The exercise asked at which biaxial strain in its plane the mean nearest-neighbour distance of SnTeSe (single layer) reached 2.825 Å, within 0.002 Å. Calculations with r2SCAN+rVV10 in VASP were used to answer it. Runs could be carried out only at 0, +1, +2 and +3 %, so the search was restricted to these settings.

The first run, at 0 %, gave 2.812 Å. At this stage the value was too low. It is known that stretching a crystal usually moves its atoms apart. The search therefore continued with +1 %, and the result was 2.819 Å.

A straight line through the last two runs reached the target at about +1.9 %. The nearest available setting was +2 %, which gave 2.830 Å. We found that the target of 2.825 Å fell between the results for +1 % and +2 %, which were adjacent settings. Neither was within the tolerance. The best available setting was therefore +2 %, with 2.830 Å, and a straight line between the two results suggested about +1.5 %.